Screening of crystals of space group P6_3mc by minimum direct gap

To identify which of 12 crystals of space group P6_3mc had a minimum direct gap of 0.421 eV within 0.060 eV, the candidates were calculated individually with LDA in FLEUR MaX-R8.1. Structural relaxation had been carried out separately, with PBE, prior to these calculations. Values of the mean atomic mass, already known for every candidate, are given in the table below.

```
candidate,mean atomic mass (u)
MgCd2Te3,105.3
MgCd2Se3,81.0
SiSnC2,42.7
ZnTe,96.5
ScGa2N3,37.7
TiSiC2,25.0
HfC,95.3
ZnS,48.7
ZnCdTe2,108.2
ZnPbTe2,131.9
AlGa2N3,34.7
SiC,20.0
```

The choice of candidates was guided by earlier results for crystals of space group P6_3mc, in which the minimum direct gap was mostly smaller where the mean atomic mass was higher.

The first candidate was ScGa2N3, whose minimum direct gap came out as 2.068 eV.

As the value exceeded the target, the next candidate was ZnCdTe2, whose mean atomic mass was higher at 108.2 u. The result was 0.392 eV.

The crystal that met the target was ZnCdTe2, with 0.392 eV, found after two runs.